### Identification of a crystal with a prescribed density among crystals that contain nickel

Which of 15 crystals that contain nickel has a density of 7.323 g/cm³, within 0.200 g/cm³, is examined here with PBE in VASP, the density being calculated for one candidate at a time. The table below lists the known mean atomic mass of each candidate.

```
candidate	structure	mean atomic mass (u)
Al5Co3Ni2	P4/mmm	42.91
NiSi	zinc blende	43.39
TiNi3C	Pm-3m	47.19
Al4NiPt3	P4/mmm	93.98
Al4Ni	R-3c	33.32
AlNi3	P6_3/mmc	50.77
Ni3O	ReO3 type	48.02
NiS3	Cu3Au type	38.72
NiF	P6/mmm	38.85
AlNi	P6/mmm	42.84
Mg5NiS6	P-31m	31.05
Ni2Si	P6/mmm	48.49
AlNi5	P4/mmm	53.41
Ni2Cu	cubic Laves	60.31
NiO	Fmm2	37.35
```

For crystals that contain nickel, it is known from earlier results that the density is mostly higher where the mean atomic mass is higher. This relation served as a guide in the search. The first candidate is Ni2Cu, for which a density of 8.523 g/cm³ is obtained. This result is too high, so a crystal with a lower mean atomic mass is taken next: AlNi5, with a mean atomic mass of 53.41 u. It gives 7.876 g/cm³. A straight-line estimate through the latest two results gives a mean atomic mass of about 47.51 u. Of the candidates not yet calculated, TiNi3C lies nearest, at 47.19 u, and yields 7.053 g/cm³. A linear estimate from the two most recent results suggests a mean atomic mass of roughly 49.23 u. The closest candidate left is Ni2Si, at 48.49 u, which yields 7.145 g/cm³. This crystal meets the target within the tolerance and is thus the one being looked for.